This section concerns the biaxial strain in the (100) plane needed for the mean nearest-neighbour distance of TaNbMo4P6 (Cm) to reach 2.40 Å, within a tolerance of 0.01 Å. I ran PBEsol calculations in the unnamed plane-wave code at successive settings. Calculations can be carried out only at the following settings: -4.5, -3, -1.5 and 0 %.

I started the search at 0 %, which gave 2.45 Å.

It is known that stretching a crystal usually moves its atoms apart. As my value so far was too high, I moved to -1.5 %, where the calculation gave 2.43 Å.

The last step moved in the right direction but not far enough, so I went on to -4.5 %, which gave 2.40 Å.

With this value inside the tolerance, I stopped the search after three runs in total.